This entry looks for the biaxial strain in the (001) plane at which CsF (rock salt) has a minimum direct gap of 6.146 eV, within 0.008 eV. The runs use r2SCAN in VASP. The settings that can be computed are -3, -2, -1 and 0 %.

The first run, at 0 %, gives 6.202 eV. The first run sat at the edge of the available settings. It came out too high. Settings on only one side are left to try. The run with -1 % gives 6.149 eV. This is within the tolerance of the target. The search ends.